The aim is the strain along [0001] under uniaxial stress that brings the c-axis Drude plasma energy of ReB2 (P6_3/mmc) to 8.37 eV, within 0.01 eV. Calculations with PBEsol in the unnamed code answer this. Runs exist for -1, -0.5, 0, +0.5 and +1 % and for no other setting.

Starting at 0 %, the result is 8.41 eV. The value is too high. Since a single run gives no direction, a second run follows at -1 %, giving 8.37 eV. This lies within tolerance, so the search stops after two runs.